A target band gap among crystals that contain oxygen

Which of 13 crystals that contain oxygen has a band gap of 4.247 eV, within 0.300 eV, is determined by calculating the band gap for one candidate at a time with HSE06 in VASP 6.6.1. For each candidate, the mean nearest-neighbour distance has been obtained in earlier calculations. The values are as follows.

```
candidate,mean nearest-neighbour distance (Å)
TeO2 (P4_12_12),1.870
CdO (P6_3/mmc),2.237
ZrHfO4 (I4_1/a),2.054
HfGeN2O (Cc),1.818
HfZnO3 (R-3),2.031
SiO2 (P1),1.611
GeSnO4 (I-4),1.772
Ba2TiSnO6 (P4mm),2.130
Ag2HgSiTe3O (Cm),2.292
SiO2 (P2_1),1.605
ZnSnO3 (I4/mcm),2.056
BaO (rock salt),2.765
AlGa3O6 (R3),1.902
```

The choice is guided by earlier results for crystals that contain oxygen, in which a larger mean nearest-neighbour distance mostly came with a smaller band gap. For HfGeN2O, the first candidate, a band gap of 4.841 eV is obtained. A larger mean nearest-neighbour distance is sought because the last value is too high. The candidate AlGa3O6 (1.902 Å) is taken and gives 5.264 eV. Contrary to the rule of thumb, the value for AlGa3O6 lies further from the target. The mean nearest-neighbour distance is therefore not the only factor, and the search goes on. As the last value lies above the target, ZrHfO4, with a larger mean nearest-neighbour distance of 2.054 Å, follows. It yields 5.983 eV. A step away from the target is seen for ZrHfO4, against the rule of thumb. The mean nearest-neighbour distance is thus not all that matters. The search is resumed. With the result too high, Ag2HgSiTe3O is calculated next, as its mean nearest-neighbour distance of 2.292 Å is larger. The value obtained is 1.066 eV. From a straight line through the two most recent points, a mean nearest-neighbour distance of about 2.138 Å is expected to meet the target. Among those left, Ba2TiSnO6 (2.130 Å) is nearest, and its result is 4.178 eV. The target of 4.247 eV is met, so this is the crystal that was looked for.